# Crystals that contain niobium: search by mean nearest-neighbour distance

This section searches 11 crystals that contain niobium for a mean nearest-neighbour distance of 2.2086 Å within 0.0200 Å, calculating one candidate after another with PBEsol in VASP 6.6.1.

The following table gives the known mean atomic mass of all candidates.

```
candidate,mean atomic mass (u)
Ta4NbC5 (R-3m),87.68
HfNb3O8 (Pmmm),48.77
Ti2NbVN4 (R3m),36.95
Ta3NbCo8 (P3m1),92.27
BaZrNbPbO6 (Pmmm),62.47
Nb3Co (Pm-3n),84.41
NbCu (NiAs type),78.23
Nb3GeN (Cmcm),73.07
ScNbSi4 (I4/mmm),41.70
NbRu6Mo (P-6m2),99.41
Ta3Nb (P2/m),158.94
```

Earlier results for crystals that contain niobium show that those with a higher mean atomic mass mostly have a larger mean nearest-neighbour distance. This guides the choice of the next candidate.

Nb3GeN is calculated first. Its mean nearest-neighbour distance is 2.2513 Å.

Since the value lies above the target, BaZrNbPbO6 is chosen for its lower mean atomic mass of 62.47 u. It yields 2.2007 Å.

This crystal is the one sought, and the search ends after two runs.